Our task is to find a crystal. It should have a volume per atom of 11.34 Å³, within 0.40 Å³. The candidates are 10 crystals of space group P4/mmm, and we calculate them one by one with MACE-MPA-0 in MACE.

Before starting, look at the mean atomic mass. The table gives it for all candidates.

| candidate | mean atomic mass (u) |
|---|---|
| AlInPt6 | 164.04 |
| Zr2SnPbO6 | 60.44 |
| LiFePt2 | 113.24 |
| In3Cu | 102.00 |
| MnIr | 123.58 |
| La2VNiO6 | 48.34 |
| MgSnTe2 | 99.55 |
| AlCoBi2O6 | 59.99 |
| Ti2ZnPt | 89.05 |
| Ba2TiRuO6 | 51.96 |

For crystals of space group P4/mmm, a higher mean atomic mass mostly goes with a larger volume per atom. Earlier results show this. It helps us pick the next candidate.

1. Our first choice is Ti2ZnPt. For it we obtain 15.71 Å³.
2. The target is lower than this. We move to a crystal with a lower mean atomic mass. That is AlCoBi2O6, at 59.99 u. The result is 11.13 Å³.

This crystal fits. The search is over.